### Finding the pressure that gives Li3Ag3AsP (P3m1) the wanted volume per atom

The task is to find out at which pressure the volume per atom of Li3Ag3AsP (P3m1) equals 16.72 Å³, within 0.30 Å³, using calculations with MACE-MPA-0 in MACE 0.3.16. We can only run the calculations at the following settings: 0, 5, 10 and 20 GPa. Values in between are not available.

At 5 GPa, the first calculation gives 15.91 Å³.

Our result is too low, so we need to move the setting. We know that pressure lowers the volume per atom. That points us to 0 GPa, which gives 17.21 Å³.

The settings 0 GPa and 5 GPa are neighbours, and the target of 16.72 Å³ lies between their results, but neither result is within the tolerance. The closest is 0 GPa, with 17.21 Å³. A straight line between the two results reaches the target at about 1.9 GPa.